## Pressure as a means of setting the change in volume per atom of MnGeO3 (R-3)

This section determines the pressure at which MnGeO3 (R-3) attains a change in volume per atom of -5.9 %, within 0.4 %, using rigid-ion Morse calculations carried out in LAMMPS 22 Jul 2025. Calculations are available at 5, 10, 15 and 20 GPa and at no other settings.

Starting at 5 GPa gives a value of -2.8 %. Too high a value from the first run, made at the end of the available range, leaves only one direction open. The next run therefore uses 10 GPa and gives -5.1 %. That step was in the right direction, though too short. Going on to 15 GPa gives -7.2 %. Both 10 GPa and 15 GPa, adjacent in the list of settings, give results on opposite sides of the target of -5.9 %, and neither is close enough. The nearer is 10 GPa, with -5.1 %. Interpolating linearly between them gives about 11.9 GPa.

The complete sequence of runs, as carried out, is summarised in the following table.

| pressure (GPa) | change in volume (%) |
|---|---|
| 5 | -2.8 |
| 10 | -5.1 |
| 15 | -7.2 |